We search 8 crystals that contain sodium for an effective hole mass of 1.40 mₑ, allowing 0.05 mₑ. The candidates are calculated one after another with WC, using FLEUR. All crystal structures had first been relaxed with PBEsol, and the calculations start from these. We begin from earlier calculations, which give the following minimum direct gap for the candidates.

\begin{tabular}{lr}
\hline
candidate & minimum direct gap (eV) \\
\hline
NaI (rock salt) & 3.619 \\
NaTlO (P6\_3mc) & 1.581 \\
NaCl (rock salt) & 5.049 \\
NaBr (rock salt) & 4.082 \\
NaLi2Bi (Heusler) & 0.573 \\
NaLiHgTe2 (P-4m2) & 0.320 \\
NaH (rock salt) & 4.571 \\
NaLiS2 (P6\_3/mmc) & 0.853 \\
\hline
\end{tabular}

For crystals that contain sodium, earlier results show that minimum direct gap and effective hole mass mostly rise together: a larger minimum direct gap usually means a larger effective hole mass. The choice follows from this. Our first choice is NaLiHgTe2, and its effective hole mass is 0.17 mₑ. Since the value is too low, we choose NaH, whose minimum direct gap is larger, at 4.571 eV. Its result is 1.41 mₑ. Since this result lies within the tolerance, this crystal is the one sought.